Which of 13 films with (001) faces has an electron affinity of 2.21 eV, within 0.10 eV? Calculations in VASP 6.6.1 with r2SCAN answer this, one candidate after another. The table below gives the band gap for each candidate. These values come from earlier calculations.

| candidate | crystal structure | film | band gap (eV) |
|---|---|---|---|
| CsGaS2(001) | C2/c | 11.0 Å | 3.2 |
| SiGeO4(001) | P-42_1m | 11.2 Å | 1.6 |
| ScTaO4(001) | P2_1 | 15.4 Å | 3.7 |
| MgF2(001) | Pa-3 | 7.4 Å | 6.5 |
| PbF2(001) | P4_12_12 | 10.0 Å | 4.4 |
| AlSiP3(001) | Pnma | 6.1 Å | 1.4 |
| SiGe2(001) | C2/c | 9.7 Å, H-capped | 1.2 |
| BaSe(001) | rock salt | 10.0 Å | 2.4 |
| TiO2(001) | P2_1/c | 7.5 Å | 3.3 |
| Zn2CuAs2O8(001) | P-1 | 12.6 Å | 1.6 |
| Rb2CuBr2Cl2(001) | Cmce | 10.7 Å | 0.8 |
| BiPO4(001) | Cmcm | 10.8 Å | 4.4 |
| PbSe(001) | rock salt | 15.5 Å | 1.0 |

We use a rule from earlier results for films with (001) faces. In these crystals, the electron affinity mostly falls as the band gap rises. So a larger band gap points to a smaller electron affinity. The search begins with SiGeO4(001), which gives 5.06 eV. Since the result is too high, the next candidate has a larger band gap. It is PbF2(001), whose band gap is 4.4 eV. The calculation gives 2.19 eV. The result lies within the tolerance. So this is the crystal sought.